# Which of the crystals of two elements reaches a wanted longitudinal speed of sound

Among 15 crystals of two elements, I search for a longitudinal speed of sound of 5.37 km/s within 0.05 km/s, using MEAM in LAMMPS 22 Jul 2025 for one candidate after another. The mean atomic mass of each candidate is already known and is listed below.

```
candidate   structure  mean atomic mass (u)
CoCu2        fluorite                 62.01
Fe7Co            Cmmm                 56.23
Cr5Ni            Cmmm                 53.11
Ni3Cu      Cu3Au type                 59.91
FePd        NiAs type                 81.13
Co5Pd3             Pm                 76.74
Co4Pd          I4/mmm                 68.43
CoPt          WC type                127.01
Mn3Fe5          Im-3m                 55.50
Co3Ni2           C2/m                 58.84
Ni5Pt            C2/m                 81.42
Fe4Ni            R-3m                 56.41
CoCu           P4/mmm                 61.24
Ni2Pd          I4/mmm                 74.60
MnCo3            Pmmm                 57.93
```

Earlier results for crystals of two elements show that those with a higher mean atomic mass mostly have a lower longitudinal speed of sound. I used this to choose among the candidates.

My first calculation is for Ni3Cu and gives 5.65 km/s.

To bring the value down, I pick Co4Pd, with a higher mean atomic mass (68.43 u), and get 6.13 km/s.

Contrary to the rule of thumb, Co4Pd took the value further from the target. The mean atomic mass clearly does not decide everything, and I go on. Since the value is above the target, I choose Ni5Pt, whose mean atomic mass is higher at 81.42 u. Its result is 5.21 km/s.

A straight line through the last two results puts the target at a mean atomic mass of about 79.16 u. Of the remaining candidates, FePd comes nearest (81.13 u), and it gives 4.91 km/s.

The result for FePd moved away from the target, against the rule of thumb, so the mean atomic mass is not all that counts. I continue the search. To bring the value up, I pick Ni2Pd, with a lower mean atomic mass (74.60 u), and get 5.34 km/s.

So this crystal is the one I was looking for, found after five runs.